The task is to find, among 14 crystals that contain nickel, a crystal with a bulk modulus of 173.68 GPa, within 3.00 GPa. The bulk modulus is computed for one candidate after another, using PET-OMAD-S in UPET. The table lists the volume per atom of each candidate. These values come from earlier calculations.

| candidate | structure | volume per atom (Å³) |
|---|---|---|
| Al3Ni | P-6m2 | 14.187 |
| AlNiCu | P3m1 | 12.054 |
| LuNi2 | cubic Laves | 14.181 |
| ScNi2 | cubic Laves | 13.169 |
| Ni3Pb | Cu3Au type | 13.226 |
| AlNiCu | Imm2 | 11.714 |
| Ti2NiPtGe2 | P-4m2 | 15.981 |
| AlNiCu2 | P2/m | 11.659 |
| NiSb | NiAs type | 16.867 |
| HfNiSi | Pnma | 14.280 |
| NiCu3 | P-6m2 | 11.027 |
| MgNiSb | half-Heusler | 18.109 |
| NiCu2 | Immm | 10.922 |
| MgNiBi | half-Heusler | 19.673 |

Earlier results for crystals that contain nickel show a trend. Those with a larger volume per atom mostly have a lower bulk modulus. We use this to guide the choice.

A first calculation for Al3Ni yields a bulk modulus of 108.32 GPa. The last result lies below the target. We pick NiCu2, since its volume per atom of 10.922 Å³ is smaller. Its result is 172.27 GPa. The tolerance is met. We have found the crystal after two runs.